We sought, among 10 point defects in crystals that contain sulfur, a crystal with a change in volume per atom of −1.22 % to within 0.09 %. Candidates were calculated one after another with CHGNet 0.3.0+D3(BJ) using the chgnet package. The distance to the site's neighbours of each candidate, known from earlier calculations, is listed in the following table.

| candidate | crystal structure | defect | mean distance to neighbours (Å) |
|---|---|---|---|
| WMoS4 | P-6m2 | 6.25% Cl | 2.4888 |
| ZrSnSe2S2 | P3m1 | In-doped, cell of 24 atoms | 2.6835 |
| CdZnS2 | P3m1 | 25% Sb | 2.6670 |
| Ga2TeS | P-6m2 | 25% Zn, +1.5% biaxial strain in the (0001) plane | 2.5657 |
| Mo2SeS3 | P3m1 | 16.7% P | 2.4371 |
| ZnCd2S3 | Imm2 | I-doped, cell of 30 atoms | 2.9149 |
| HfSnSe3S | P3m1 | As-doped, cell of 24 atoms | 2.6860 |
| W3MoSeS7 | P3m1 | 14.3% Sb | 2.7923 |
| SrSnS3 | Pnma | 12.5% In | 2.6287 |
| HfS3 | P2_1/m | Te-doped, cell of 32 atoms | 2.9076 |

The choice of candidates was guided by earlier results for point defects in crystals that contain sulfur, in which a larger distance to the site's neighbours mostly goes with a larger change in volume per atom. We began with In-doped ZrSnSe2S2, for which the change in volume per atom is 0.16 %. Since the result is too high, WMoS4 with 6.25% Cl, whose distance to the site's neighbours is smaller at 2.4888 Å, was calculated next, giving 0.54 %. Contrary to the rule of thumb, the result for WMoS4 with 6.25% Cl moved away from the target, indicating that the distance to the site's neighbours is not the only factor. To lower the result, we selected a crystal with a smaller distance to the site's neighbours: Mo2SeS3 with 16.7% P, at 2.4371 Å. Its calculation yields −1.28 %. The result lies within the tolerance, and this crystal is therefore the one sought.